Finding the biaxial strain in the (0001) plane at which Se (P3_221) reaches a chosen band gap

Here I looked for the biaxial strain in the (0001) plane that gives Se (P3_221) a band gap of 0.499 eV, allowing a deviation of 0.009 eV. All runs used PBE+D3(BJ) in VASP. Keep in mind that we can only run the calculations at -1, -0.5, 0, +0.5 and +1 %, so the answer has to be one of those settings.

I started at 0 %, which gives 0.451 eV.

Since the result falls short and one run says nothing about the direction, the next step is simply a test at +0.5 %. That gives 0.497 eV.

Since this is within the tolerance, the search is finished, with two runs in total.